For TaSnSe4 (single layer), which biaxial strain in its plane gives a mean nearest-neighbour distance of 2.623 Å within 0.001 Å? Calculations with PET-MAD-S 1.6 in UPET 0.3.1 decide. Runs can be made only at -1, 0, +1 and +2 %.

Run 1 (0 %): 2.617 Å. Result so far: too low. Known relation: stretching a crystal usually moves its atoms apart. Next setting accordingly: +1 %. Value: 2.622 Å. The result lies within the tolerance around the target 2.623 Å. The search stops after two runs.